For Si (diamond), which thickness of a hydrogen-capped film with (111) faces brings the ionisation energy to 4.98 eV, give or take 0.01 eV? We find out by running rSCAN in VASP. The geometries come from an earlier relaxation with PBEsol. In this set of calculations, runs are possible at 6.3, 9.4, 12.5 and 15.7 Å and nowhere in between.

The first run, at 9.4 Å, gives 5.03 eV. This lies above the target. To see which way the value moves, we run at 15.7 Å as well and get 4.94 eV. Since 9.4 Å and 15.7 Å bracket the target, the next run is at 12.5 Å, between them, and gives 4.98 eV. This lands close enough to 4.98 eV, and we stop.

The following table gathers the runs discussed above and keeps the order in which they were run.

```
thickness (Å)	ionisation energy (eV)
9.4	5.03
15.7	4.94
12.5	4.98
```